Target: a band gap of 1.4 eV, within 0.2 eV. Candidates: 15 crystals that contain rubidium. Each is calculated in turn with LDA in Quantum ESPRESSO. The crystal structures had been relaxed with PBE before these calculations. The table lists the known mean atomic mass of each candidate.

```
candidate,structure,mean atomic mass (u)
RbIO3,R3m,52.07
Rb2PdC2,P-3m1,60.28
Rb6AlTlO6,Cm,60.01
Rb2WCl6,Fm-3m,63.05
RbNa3F4,Pm-3m,28.80
Rb2PtC2,P-3m1,78.01
Rb6ScAlO6,Cm,48.62
Rb6AlInO6,Cm,53.61
Rb6AlGaO6,Cm,50.39
RbNa3F4,Cmmm,28.80
RbK3Te4Se,R3m,88.01
RbVF3,P6_3/mmc,38.68
RbBrO3,R3m,42.67
Rb3NbO8,I-42m,39.78
RbScCuN2,P-4m2,44.40
```

Earlier results cover crystals that contain rubidium. Within this group, the band gap is mostly smaller when the mean atomic mass is higher. This trend guides the next choice.

Run 1: RbNa3F4 (Pm-3m). Result: 4.4 eV. Too high. The next pick is Rb2PdC2, whose mean atomic mass is higher, at 60.28 u. It gives 1.5 eV. With 1.5 eV, Rb2PdC2 matches the target of 1.4 eV. No further candidates are calculated.